This search covers 10 crystals that contain tin. It seeks a volume per atom of 21.32 Å³ (tolerance 0.70 Å³) and calculates it with PET-OMAD-S in UPET for one candidate at a time. The mean atomic mass of each candidate is already known:

```json
[
  {"candidate": "Ge5Sn2Pb3", "structure": "R3m", "mean atomic mass (u)": 122.2},
  {"candidate": "GeSnO3", "structure": "cubic perovskite", "mean atomic mass (u)": 47.9},
  {"candidate": "In2CuAu3SnBi2", "structure": "P3m1", "mean atomic mass (u)": 157.9},
  {"candidate": "Si4Ge2SnC3", "structure": "P3m1", "mean atomic mass (u)": 41.2},
  {"candidate": "Ge4SnPb", "structure": "I-4m2", "mean atomic mass (u)": 102.7},
  {"candidate": "LaSn2", "structure": "Cmmm", "mean atomic mass (u)": 125.4},
  {"candidate": "Sn2Pb3Te4Se", "structure": "I4mm", "mean atomic mass (u)": 144.8},
  {"candidate": "GaAuSnS4", "structure": "I-4", "mean atomic mass (u)": 73.4},
  {"candidate": "GeSnO4", "structure": "Pmn2_1", "mean atomic mass (u)": 42.6},
  {"candidate": "Sn4TeS3", "structure": "R-3m", "mean atomic mass (u)": 87.3}
]
```

Earlier results for crystals that contain tin show that those with a higher mean atomic mass mostly have a larger volume per atom. This guides the choice here.

Calculated first, Ge4SnPb has a volume per atom of 27.59 Å³. Too high, so next is GaAuSnS4, with its lower mean atomic mass (73.4 u). It comes out at 22.92 Å³. The result exceeds the target, so the search moves to a lower mean atomic mass: GeSnO3 (47.9 u) yields 12.89 Å³. After three runs, the search stops without a result. The results so far and the rule behind the search put the mean atomic mass of the wanted crystal between 47.9 u and 73.4 u. No untried candidate lies in that range. The closest result was GaAuSnS4, with 22.92 Å³.